Screening crystals with the wurtzite structure for a target band gap

The search covers 13 crystals with the wurtzite structure and looks for a band gap of 1.6 eV, allowing 0.1 eV. Candidates are calculated singly with LAK, using VASP. Before these calculations, the crystal structures had been relaxed with a different method, r2SCAN. The mean atomic mass of every candidate is already known and is listed in the table below.

```
candidate  mean atomic mass (u)
AlN                          20
GeSn                         96
CdS                          72
AlSb                         74
GaAs                         72
HgTe                        164
CuF                          41
AlAs                         51
HgSe                        140
ZnTe                         96
TaN                          97
GaSb                         96
CdTe                        120
```

In earlier results for crystals with the wurtzite structure, crystals whose mean atomic mass is higher mostly have a band gap that is smaller, which serves as a guide for the selection.

1. The search starts with AlAs, and the calculation gives 2.4 eV.
2. Since the result lies above the target, a crystal with a higher mean atomic mass is taken next: CdS, at 72 u, which gives 2.0 eV.
3. With the last result too high, AlSb is chosen next for its higher mean atomic mass of 74 u. Its calculation gives 1.5 eV.

The result matches the target of 1.6 eV within the tolerance, so the search stops with this crystal.